The question now is at which pressure the minimum optical phonon frequency of LiCuS (half-Heusler) reaches 243.86 cm⁻¹, to within 3.00 cm⁻¹. I answer it with PBEsol+U calculations in the unnamed code. Runs are possible at 0, 4, 8 and 12 GPa, and at no other settings.

To start, I take 0 GPa and get 180.16 cm⁻¹.
Since the first run sat at the edge of the range and fell short, I can only move in one direction. I take 4 GPa and obtain 205.40 cm⁻¹.
That moved in the right direction, though not far enough. The next run is at 8 GPa, further on, and gives 226.59 cm⁻¹.
If the value changed linearly, the target would be reached at about 11.3 GPa. The closest available setting is 12 GPa. It gives 245.10 cm⁻¹.
That meets the target 243.86 cm⁻¹ within the tolerance, and I stop.